This part looks for the biaxial strain in the (001) plane that gives Ni6Pt2Si7Ge (Pm) a density of 8.055 g/cm³, within 0.006 g/cm³. All runs use SevenNet-0 in SevenNet. The settings we can compute are limited to -3, -2, -1 and 0 %.

We start at -3 %, which gives 8.092 g/cm³. With the value too high at this point, the physics helps: stretching a crystal usually lowers its density. Following that, the next setting is -2 %, which gave 8.051 g/cm³. That is within the tolerance, so the search stops here.